At which biaxial strain in the (001) plane does the mean nearest-neighbour distance of Li2Si2O5 (Ccc2) come to 1.667 Å, within 0.001 Å? This is determined here with rigid-ion Morse calculations carried out in LAMMPS. Only the settings 0, +1, +2 and +3 % are available for the runs.

As a starting point, a run at 0 % yields 1.662 Å. So far the value is too low. Since stretching a crystal usually moves its atoms apart, the next setting should lie on the side that corrects this, and +1 % was chosen. It gave 1.667 Å. With this result the target of 1.667 Å is met within the tolerance, and the search ends.